Setting the mean nearest-neighbour distance of AlNi (CsCl type) by adjusting the shear strain between [110] and [001]

At which shear strain between [110] and [001] does AlNi (CsCl type) attain a mean nearest-neighbour distance of 2.4360 Å within 0.0030 Å? I address this question with MS-PBEl in VASP 6.6.1. I could only run calculations at 0, +1.5, +3 and +4.5 %, so the answer is restricted to these settings.

At 0 %, the first calculation yields 2.4866 Å. My first result, obtained at one limit of the settings, exceeded the target. With only one direction left to explore, I ran +1.5 % next and obtained 2.4690 Å. From a linear estimate based on the last two runs, I expect the target near +4.3 %. I run the closest available setting, +4.5 %, and obtain 2.4339 Å. The result agrees with 2.4360 Å within the tolerance, which concluded the search. In total I made three runs.

The runs are summarized below in the order in which they were made.

| strain (%) | mean nearest-neighbour distance (Å) |
|---|---|
| 0 | 2.4866 |
| 1.5 | 2.4690 |
| 4.5 | 2.4339 |